The question for this part of the work was at what biaxial strain in the (001) plane the volume per atom of Co2SiGe (P2_1) comes to 11.35 Å³, within 0.02 Å³. We answered it with PBEsol calculations in VASP. Our runs are restricted to 0, +1, +2 and +3 %, which means any answer must come from among these points.

Our starting point was 0 %, where the calculation gave 11.23 Å³. The value obtained so far was too low, and since stretching a crystal usually gives it more volume, the search moved to +1 %, which gave 11.36 Å³. That is close enough to the target of 11.35 Å³, and no further runs were needed. An interpolation between the runs puts the setting for exactly 11.35 Å³ at roughly +0.92 %.